# Searching crystals that contain cadmium for a target volume per atom

I looked for a crystal among 13 crystals that contain cadmium with a volume per atom of 29.6 Å³, give or take 0.9 Å³. Each candidate was calculated in turn with MACE-MPA-0 in MACE. The candidates, with their known mean atomic mass:

| candidate | mean atomic mass (u) |
|---|---|
| CdSnSe2 (P-4m2) | 97.3 |
| CdPb3Te4 (Imma) | 155.6 |
| Cd3Hg2Te3Se2 (R3m) | 127.9 |
| Mg4CdTeS4 (R3m) | 46.5 |
| SrCdOsO4 (I4mm) | 64.9 |
| Cd2SiGeO6 (P2_1/c) | 42.2 |
| HfCd2SnO6 (I4/m) | 61.8 |
| HgCdTe2 (P4/mmm) | 142.1 |
| CdHg4TeS4 (R3m) | 117.1 |
| Li4CdP2 (R-3m) | 28.9 |
| Nb2Cd3Bi4 (P-43m) | 151.0 |
| CdPbTeS (R3m) | 119.8 |
| Zn5CdTeS5 (P3m1) | 60.6 |

For crystals that contain cadmium, earlier results point to a pattern: a higher mean atomic mass usually comes with a larger volume per atom. That is what I went by here. The search starts at Mg4CdTeS4, whose volume per atom is 26.0 Å³. Since the result is below the target, I picked SrCdOsO4, with a higher mean atomic mass of 64.9 u. Its result is 13.7 Å³. For SrCdOsO4 the value went the wrong way despite its mean atomic mass. The rule of thumb does not hold every time, and I carried on. Since the result is below the target, I picked Nb2Cd3Bi4, with a higher mean atomic mass of 151.0 u. Its result is 31.8 Å³. Linear estimate: mean atomic mass of about 140.5 u. Nearest candidate left: HgCdTe2 (142.1 u), result 29.4 Å³. This crystal is the match, and the search is finished after four runs.